For ZnCu6Bi (Pmm2), the strain normal to the plane is to be brought to -3.1 %, within 0.4 %, by choice of biaxial strain in the (010) plane. Each run is a calculation with r2SCAN in VASP 6.6.1. The set of settings for which results can be obtained is limited to -2, -1, +1 and +2 %.

First run: +1 %, result -1.6 %. With the value too high, the next setting is chosen on the side indicated by physics: a crystal that is stretched in a plane usually gets thinner across it. This gives +2 %, with the result -3.1 %. The tolerance is met, so no further run is needed.